Which of 10 crystals of space group Amm2 that contain phosphorus has a lattice parameter a of 4.05 Å, within 0.01 Å? Calculations with WC in GPAW 26.7.0 answer this, one candidate at a time.

Each candidate's mean atomic mass is known beforehand, as the following table shows.

```
candidate	mean atomic mass (u)
In4SbP3	84
Al4AsP3	34
In4AsP3	78
Al4As3P	45
Ga4SbP3	62
Al2GaInP4	45
Al4SbP3	40
Ga2In2AsP3	67
Ga4As3P	67
AlGaIn2AsP3	62
```

For crystals of space group Amm2 that contain phosphorus, earlier results suggest a simple guide: a higher mean atomic mass usually comes with a larger lattice parameter a. The choice of candidates follows this rule.

For the first candidate, Ga4SbP3, the lattice parameter a is found to be 3.99 Å. As the last result is too low, we move to Ga2In2AsP3, whose mean atomic mass is higher at 67 u, and obtain 4.05 Å. With this value inside the tolerance, the crystal in question has been found.